At what pressure does BP (zinc blende) have a minimum direct gap of 4.43 eV, within 0.01 eV? Calculations with G0W0@PBE in VASP answer this. Structural relaxation preceded these calculations and was done with PBEsol. Of all possible settings, only 0, 5, 10 and 20 GPa are covered by calculations.

At 0 GPa, the starting point, the result is 4.34 eV. Too low a value at the very first setting, which lies at one end of the range, leaves settings on one side only. Of these, 5 GPa is tried next and gives 4.38 eV. The last two runs, joined by a straight line, point to roughly 11.2 GPa. 10 GPa is the closest setting available and yields 4.42 eV. That result meets the target of 4.43 eV within the tolerance, so no further runs are needed.